A search over the biaxial strain in the (10-10) plane for the density of TlW3O9 (P6mm)

At which biaxial strain in the (10-10) plane does the density of TlW3O9 (P6mm) come to 7.98 g/cm³, within 0.02 g/cm³? This is determined here with PET-OMat-S calculations carried out in UPET 0.3.1. It should be kept in mind that the runs are restricted to the settings -3.6, -2.4, -1.2 and 0 %.

As a starting point, a run at 0 % yields 7.83 g/cm³. Stretching a crystal usually lowers its density, as is known from physics. With the current value too low, this fixes the side on which the next setting lies, and −2.4 % was therefore run. Its result was 8.14 g/cm³. A straight line through the last two results reaches the target at about −1.2 %. The nearest available setting is −1.2 %, which gives 7.98 g/cm³. The result of 7.98 g/cm³ at −1.2 % is within the tolerance, and −1.2 % is taken as the answer. In all, three runs were needed.

All runs described in this section appear in the following table, listed in the sequence in which they were made.

\begin{tabular}{lr}
\hline
strain (\%) & density (g/cm³) \\
\hline
0 & 7.83 \\
-2.4 & 8.14 \\
-1.2 & 7.98 \\
\hline
\end{tabular}